**Search over biaxial strain in the (11-20) plane for a target strain normal to the plane in MgO (wurtzite)**

At which biaxial strain in the (11-20) plane does the strain normal to the plane of MgO (wurtzite) come to -2.4 %, within 0.3 %? The question was answered with SCAN calculations carried out in VASP 6.6.1. Runs are available at -3, -1.5, +1.5 and +3 % and at no other settings, which means the setting in question can only be one of these.

A first calculation at -3 % yields 3.6 %.

It is known that a crystal that is stretched in a plane usually gets thinner across it. With the current value too high, this pointed the search toward +1.5 %, and the run there gave -1.4 %.

A straight line through the last two runs reaches the target at about +2.4 %, so the nearest available setting, +3 %, is taken next and gives -2.6 %.

This satisfies the tolerance, and the search is complete.